Selection of a crystal with a given bulk modulus from crystals of space group P-42m that contain antimony

Among 11 crystals of space group P-42m that contain antimony, a crystal with a bulk modulus of 50.7 GPa (tolerance 1.0 GPa) is sought. Candidates are calculated one after the other with PBEsol using VASP. Values of the volume per atom are available for all candidates from earlier calculations. They are set out in the following table.

| candidate | volume per atom (Å³) |
|---|---|
| AlGaIn2Sb4 | 31.674 |
| Al4Bi2SbAs | 28.800 |
| Al4SbAsN2 | 16.619 |
| Al4SbAs2P | 23.752 |
| AlGa2InSb4 | 30.185 |
| Ga4SbAsP2 | 22.684 |
| Al4SbAsP2 | 23.092 |
| In4SbAsP2 | 28.291 |
| Al2GaInSb4 | 30.369 |
| In4SbAs2P | 29.015 |
| Ga4SbAs2P | 23.403 |

Earlier results for crystals of space group P-42m that contain antimony show that a larger volume per atom mostly goes with a lower bulk modulus. This is used to guide the choice of candidates.

The first candidate is Ga4SbAs2P, and its bulk modulus comes out as 66.5 GPa. Since the result is too high, a larger volume per atom is required. The candidate In4SbAsP2 (28.291 Å³) gives 55.9 GPa. A straight line through the last two results puts the target at a volume per atom of about 30.689 Å³. Of the remaining candidates, Al2GaInSb4 comes nearest (30.369 Å³) and gives 50.5 GPa. This is the crystal that was sought, and the search ends after three runs.